Target minimum direct gap for Zr3HfO8 (C2/m): search over pressure

Calculations with r2SCAN in GPAW are used to determine the pressure at which the minimum direct gap of Zr3HfO8 (C2/m) equals 4.315 eV, within 0.010 eV. Runs can be performed at 0, 4, 8 and 16 GPa, and at no other setting.

Starting at 0 GPa, the calculation returns 4.205 eV. The first run used the extreme setting at one end of the available range, and its value was already too low. Only settings on one side of it could therefore raise the value, and the next run used 8 GPa, which gave 4.312 eV. This lies within the tolerance of the target value, and the search ends here.